Crystals with the zinc-blende structure: finding a match for a target Young's modulus

Out of 10 crystals with the zinc-blende structure, which one has a Young's modulus of 117.62 GPa, within 10.00 GPa? We calculate Young's modulus one candidate at a time with LDA in Quantum ESPRESSO 7.5.

Here is the mean nearest-neighbour distance of each candidate, from earlier calculations:

```
candidate  mean nearest-neighbour distance (Å)
ZnS                                      2.292
GaAs                                     2.428
BN                                       1.551
InAs                                     2.611
AlAs                                     2.440
ZnO                                      1.947
AlN                                      1.883
GaSb                                     2.617
MgSe                                     2.543
BAs                                      2.056
```

So to pick the next candidate, we lean on what earlier results show for crystals with the zinc-blende structure: those with a larger mean nearest-neighbour distance mostly have a lower Young's modulus.

Starting with BN, the result is 904.24 GPa. The value being too high, the search turns to GaSb, which has a larger mean nearest-neighbour distance (2.617 Å). Its calculated value is 83.48 GPa. A linear estimate from the last two runs points to a mean nearest-neighbour distance of around 2.573 Å. So next is MgSe, at 2.543 Å, and the result is 42.40 GPa. So MgSe took us further from the target, even though mean nearest-neighbour distance said otherwise. Mean nearest-neighbour distance is only a rough guide, and the search continues. Since the result is below the target, we pick AlAs with its smaller mean nearest-neighbour distance of 2.440 Å. That gives 104.59 GPa. A straight line through the last two results puts the target at a mean nearest-neighbour distance of about 2.418 Å. The closest remaining candidate is GaAs, at 2.428 Å, and it gives 113.92 GPa. So this is the crystal we were looking for.